The minimum direct gap of crystals of space group C2/m: a targeted search

The question is which of 9 crystals of space group C2/m has a minimum direct gap of 3.6 eV, within 0.1 eV. We calculate the minimum direct gap for one candidate at a time, with optB88-vdW in SIESTA 5.4.2. We took the crystal structures from an earlier relaxation with PBE.

Before the search, the mean atomic mass of each candidate is available. The values are these:

| candidate | mean atomic mass (u) |
|---|---|
| Ba2LaTaO6 | 69 |
| Sc4In3N7 | 44 |
| Sc4InN5 | 36 |
| Sc3InN4 | 38 |
| Sc4AlN5 | 28 |
| ZnSnO3 | 46 |
| Ti3Bi4O12 | 62 |
| Sc2CoIrO6 | 44 |
| HfTiO4 | 48 |

Previous results for crystals of space group C2/m suggest a rule we can use here: a higher mean atomic mass mostly comes with a larger minimum direct gap. We pick candidates accordingly.

Run 1: Sc4InN5, which gives 1.4 eV. The result is below the target. We therefore choose a candidate with a higher mean atomic mass, namely Ti3Bi4O12 (62 u), and obtain 2.4 eV. We are below the target and go to a higher mean atomic mass: the calculation for Ba2LaTaO6, with a mean atomic mass of 69 u, yields 3.7 eV. This crystal is therefore the one we were looking for, and the search ends after three runs.